The search covers 14 crystals that contain boron. Target: a Young's modulus of 57 GPa, tolerance 10 GPa. Each candidate is calculated separately with MACE-MPA-0 in MACE.

For each candidate, volume per atom is already available from earlier calculations:

```json
[
  {"candidate": "Hf5B4N (R-3m)", "volume per atom (Å³)": 13.8},
  {"candidate": "ScBN2 (P4/mmm)", "volume per atom (Å³)": 9.2},
  {"candidate": "ZrTaB2 (P4/mmm)", "volume per atom (Å³)": 13.4},
  {"candidate": "BaCu2B2O6 (I4/mcm)", "volume per atom (Å³)": 14.8},
  {"candidate": "Ti2InB (P6_3/mmc)", "volume per atom (Å³)": 16.0},
  {"candidate": "FeNiB (Amm2)", "volume per atom (Å³)": 9.0},
  {"candidate": "YFeBC (P4mm)", "volume per atom (Å³)": 12.2},
  {"candidate": "Al2B2Sb3P (Fmm2)", "volume per atom (Å³)": 21.2},
  {"candidate": "CeB5C (P4mm)", "volume per atom (Å³)": 9.5},
  {"candidate": "Al6GaInB4As12 (P1)", "volume per atom (Å³)": 20.8},
  {"candidate": "B6SbAsP4 (C222)", "volume per atom (Å³)": 13.1},
  {"candidate": "Ta6WB7 (C2/m)", "volume per atom (Å³)": 12.0},
  {"candidate": "Mn2Pt3Ir3B2 (P4mm)", "volume per atom (Å³)": 14.0},
  {"candidate": "GaBSbP (P3m1)", "volume per atom (Å³)": 19.9}
]
```

Among crystals that contain boron, volume per atom and Young's modulus mostly move in opposite directions in earlier results: a larger volume per atom goes with a lower Young's modulus. The search uses this. Candidate 1: CeB5C. Result: 267 GPa. To bring the value down, a crystal with a larger volume per atom is taken: BaCu2B2O6, at 14.8 Å³. Its result is 59 GPa. The target of 57 GPa is met by this crystal, and the search stops here.